Finding a crystal with the wanted density among crystals that contain sulfur

Among 8 crystals that contain sulfur, we want one whose density comes to 3.000 g/cm³, within 0.100 g/cm³. Calculations run one candidate at a time with PBEsol in GPAW.

The following table gives the known mean atomic mass of each candidate.

```
candidate   structure  mean atomic mass (u)
TaCu3Se2S2       Cmm2                  74.2
Ge7SnSe4S4       Cmmm                  67.0
Cu3PS4         Pmc2_1                  43.7
NaVS3             R3c                  34.0
LiCuS2           Pnnm                  33.7
CsRbCu2S4        C2/m                  59.2
NaIn2AgS4        C2/m                  61.1
FeCo8Se3S5       I4mm                  54.4
```

Among crystals that contain sulfur, a higher mean atomic mass has mostly gone with a higher density in earlier results. We use that to guide the choice.

1. To start, we calculate NaIn2AgS4 and get 5.043 g/cm³.
2. The result is too high, so the next mean atomic mass should be lower. NaVS3 has 34.0 u. It gives 2.984 g/cm³.

This is the crystal we were looking for, so the search stops here.